This memo covers a search through 9 crystals of space group I4_1md for a band gap of 2.598 eV, with a tolerance of 0.090 eV. I run GLLB-SC calculations in GPAW 26.7.0 on one candidate at a time. I did not relax the structures in this step. They had been relaxed with PBE beforehand.

The table below gives the known mean atomic mass of each candidate.

| candidate | mean atomic mass (u) |
|---|---|
| Ba2S3 | 74.2 |
| CaMgHN | 19.8 |
| SiGeO4 | 27.5 |
| NbNO | 41.0 |
| NbN | 53.5 |
| TaAlO4 | 45.3 |
| Ga2TeS2 | 66.2 |
| TiSiO4 | 23.3 |
| Bi2TeS2 | 121.9 |

Earlier results for crystals of space group I4_1md show that those with a higher mean atomic mass mostly have a smaller band gap. This relation guides the choice among the candidates.

1. First run: TaAlO4, giving 5.116 eV.
2. Since the result is above the target, I picked a crystal with a higher mean atomic mass: Bi2TeS2, at 121.9 u. It gives 2.658 eV.

This crystal meets the criterion, so I stopped after two runs.